Solving for biaxial strain in the (11-20) plane at a prescribed maximum zone-centre phonon frequency without LO shift of GeTe (R3m)

Target: a maximum zone-centre phonon frequency without LO shift of 150.1 cm⁻¹ within 0.4 cm⁻¹ for GeTe (R3m). Variable: biaxial strain in the (11-20) plane. Calculations: PBEsol, CP2K 2026.2. The admissible settings are -1.6, -0.8, 0, +0.8 and +1.6 %, and no others.

Run 1 (0 %): 147.9 cm⁻¹. Below the target, with no direction known from a single run. Run 2, at +0.8 %: 150.2 cm⁻¹. The target is 150.1 cm⁻¹, and this result is within the tolerance. Total: two runs. Interpolation between the runs places exactly 150.1 cm⁻¹ at about +0.765 %.